Among 11 films that contain sulfur, a crystal is sought whose ionisation energy is 6.20 eV, within 0.08 eV. Each candidate is calculated in turn with PBE, using GPAW 26.7.0. The mean nearest-neighbour distance of every candidate is known from previous calculations and is tabulated as follows.

| candidate | crystal structure | film | mean nearest-neighbour distance (Å) |
|---|---|---|---|
| Zn2TeS(11-20) | R3m | 8.2 Å | 2.3903 |
| ZnCdSeS(11-20) | P3m1 | 8.2 Å | 2.4106 |
| BaAg2S2(11-20) | P-3m1 | 8.8 Å | 2.6652 |
| MgMnS2(010) | Cm | 3.6 Å | 2.3909 |
| AlGaS3(100) | C2/m | 15.1 Å | 2.3322 |
| CuAgS(010) | Cmcm | 10.3 Å | 2.2877 |
| SiS2(110) | I-42d | 13.4 Å | 2.1151 |
| LiNbS3(11-20) | R3c | 9.5 Å | 2.3135 |
| MgCdSeS(11-20) | R3m | 8.4 Å | 2.4730 |
| SrS(110) | rock salt | 4.2 Å | 2.8130 |
| CdS(10-10) | wurtzite | 7.3 Å | 2.4787 |

For films that contain sulfur, previous results indicate that the ionisation energy is mostly lower where the mean nearest-neighbour distance is larger. Candidates are chosen accordingly.

First, CdS(10-10) is calculated, giving 5.95 eV. Since the result is too low, ZnCdSeS(11-20) is chosen next for its smaller mean nearest-neighbour distance of 2.4106 Å. The result is 6.00 eV. From a straight line through the last two points, a mean nearest-neighbour distance of about 2.1382 Å is expected to meet the target. SiS2(110) comes closest at 2.1151 Å and gives 6.77 eV. A linear estimate places the target at a mean nearest-neighbour distance of about 2.3338 Å. Among the remaining candidates, AlGaS3(100) is nearest with 2.3322 Å, and its result is 6.24 eV. This matches the target of 6.20 eV within the tolerance, so the search is complete.